Density of SiO2 (rutile) as a function of pressure

Search over pressure for SiO2 (rutile). Goal: density = 4.34 g/cm³ within 0.01 g/cm³. Runs: PBEsol, Quantum ESPRESSO. Runs are available only at 0, 2, 4 and 8 GPa.

The first calculation, at 4 GPa, gives 4.29 g/cm³.

8 GPa was chosen next because pressure raises the density and the value so far is too low. It gives 4.34 g/cm³. The result is close enough to 4.34 g/cm³. Search ends.